# Picking a crystal by its electron affinity from films that contain cadmium

Here the search runs over crystals, not settings: 11 films that contain cadmium, each calculated in turn with PBEsol in GPAW, until one has an electron affinity of 4.310 eV within 0.060 eV. We start from the band gap values of the candidates, which come from earlier calculations:

```json
[
  {"candidate": "CdGeP2(110)", "crystal structure": "I-42d", "film": "4.0 Å", "band gap (eV)": 1.23},
  {"candidate": "Zn2CdTe2Se(11-20)", "crystal structure": "P3m1", "film": "6.4 Å", "band gap (eV)": 1.69},
  {"candidate": "CdCu2GeSe4(100)", "crystal structure": "I-42m", "film": "5.7 Å", "band gap (eV)": 0.79},
  {"candidate": "ZnCd3Ge4N8(010)", "crystal structure": "–", "film": "14 Å, Zn at the surface", "band gap (eV)": 1.06},
  {"candidate": "CdSnO3(001)", "crystal structure": "C2/m", "film": "14.1 Å", "band gap (eV)": 0.90},
  {"candidate": "CdSnP2(11-20)", "crystal structure": "P3m1", "film": "6.2 Å", "band gap (eV)": 0.15},
  {"candidate": "Cd3Br4F2(100)", "crystal structure": "I4/mmm", "film": "4.0 Å", "band gap (eV)": 1.69},
  {"candidate": "CaCdAsBr(11-20)", "crystal structure": "P-6m2", "film": "4.8 Å", "band gap (eV)": 1.97},
  {"candidate": "Cd2HgTe2Se(11-20)", "crystal structure": "P3m1", "film": "6.7 Å", "band gap (eV)": 1.22},
  {"candidate": "CdTe(11-20)", "crystal structure": "wurtzite", "film": "6.9 Å", "band gap (eV)": 1.86},
  {"candidate": "CdF2(110)", "crystal structure": "fluorite", "film": "3.8 Å", "band gap (eV)": 3.25}
]
```

We can use a trend from earlier results: in films that contain cadmium, a larger band gap usually comes with a smaller electron affinity. The calculation for Cd2HgTe2Se(11-20), the first candidate, gives 4.021 eV. Too low. We pick a crystal with a smaller band gap, CdSnO3(001) (0.90 eV), and get 6.080 eV. That is too high, so the next crystal should have a larger band gap: ZnCd3Ge4N8(010), with 1.06 eV. It gives 5.171 eV. Here the search finds nothing. Going by the results and by the rule that guided the search, the band gap of the wanted crystal should lie between 1.06 eV and 1.22 eV. No untried candidate has a band gap in that range. Of all results, the one for Cd2HgTe2Se(11-20) came closest, at 4.021 eV.